The task: find the biaxial strain in the (0001) plane at which the volume per atom of ScGaIn2O6 (R3) comes to 11.28 Å³, within 0.02 Å³. The runs use r2SCAN+D3(BJ) in the unnamed plane-wave code. For this search, the available settings are -3.6, -2.4, -1.2 and 0 %. Values in between cannot be calculated.

The first run, at 0 %, gives 11.57 Å³. We know that stretching a crystal usually gives it more volume. The current value is too high. This points to -2.4 % as the next setting. The result is 11.29 Å³. Close enough. The target of 11.28 Å³ is reached, and the search ends after two runs.